# Adjusting biaxial strain in the (001) plane in Sn2SeS (Pmm2) until the strain normal to the plane matches the target

Using PBE in VASP 6.6.1, I vary the biaxial strain in the (001) plane until the strain normal to the plane of Sn2SeS (Pmm2) is -1.5 % to within 0.2 %. The settings open to me are -2, -1, +1 and +2 %, and nothing else.

First setting tried: -1 %. Result: 0.9 %. Result is too high. From physics, a crystal that is stretched in a plane usually gets thinner across it. Next I ran +2 %, and it gave -1.6 %. This is within tolerance, so the search ends after two runs.